To find which of 12 crystals that contain lead reaches an effective electron mass of 0.726 mₑ (within 0.030 mₑ), I calculated candidates one after the other using PBE in VASP 6.6.1. From calculations done before, the band gap of each candidate is as follows:

```
candidate            band gap (eV)
WPb2O5 (C2/m)                 3.13
HfPbO3 (Pbam)                 2.74
Cd3PbSeS3 (P3m1)              1.05
HgPb3Se4 (R-3m)               0.39
Sc2SnPbO6 (Pmn2_1)            2.12
Zn4PbS5 (I-4m2)               1.29
Li2PbO2 (C2/c)                2.37
HfSiGePbO8 (P2)               1.17
SrAg4PbO4 (C2)                1.82
Rb2SrPbBr6 (P2_1/c)           2.66
Li8PbO6 (R-3)                 2.34
Cd3PbS4 (R3m)                 1.31
```

For crystals that contain lead, previous results suggest that the band gap and the effective electron mass mostly rise together. Candidates with a larger band gap should therefore have a larger effective electron mass, and I chose on that basis.

Starting with Cd3PbSeS3, I got an effective electron mass of 0.261 mₑ.

Too low, so I picked Cd3PbS4, whose band gap of 1.31 eV is larger. Its result was 0.276 mₑ.

Since the result was too low, I moved to a crystal with a larger band gap, SrAg4PbO4 (1.82 eV), and got 0.743 mₑ.

That matches the target of 0.726 mₑ, so the search among the crystals ended here after three runs.